Selection by density within a set of crystals of space group Pa-3

Which of the 16 crystals of space group Pa-3 has a density of 1.31 g/cm³, within 0.30 g/cm³? To answer this, candidates were calculated one after another with r2SCAN+D3(BJ) in VASP 6.6.1.

For each candidate the mean atomic mass is already available, and the values are listed below.

| candidate | mean atomic mass (u) |
|---|---|
| TiS2 | 37.3 |
| PtS2 | 86.4 |
| MgSe2 | 60.7 |
| AlP | 29.0 |
| BiS2 | 91.0 |
| N | 14.0 |
| AlSb | 74.4 |
| GeS2 | 45.6 |
| TaS2 | 81.7 |
| RuSe2 | 86.3 |
| HfTe2 | 144.6 |
| P | 31.0 |
| AlAs | 51.0 |
| LaTe2 | 131.4 |
| TiSe2 | 68.6 |
| NbTe2 | 116.0 |

In previous work on crystals of space group Pa-3, crystals with a higher mean atomic mass were found for the most part to have a higher density. This observation informed the order in which candidates were examined.

The search started with GeS2, yielding 4.32 g/cm³.

Since the value was too high, AlP was calculated next, its mean atomic mass of 29.0 u being lower. The result was 2.59 g/cm³.

A straight line through the last two results places the target at a mean atomic mass of about 16.7 u. Of the remaining candidates, N (14.0 u) comes closest, and it gave 1.18 g/cm³.

This crystal thus satisfies the target of 1.31 g/cm³ and concludes the search.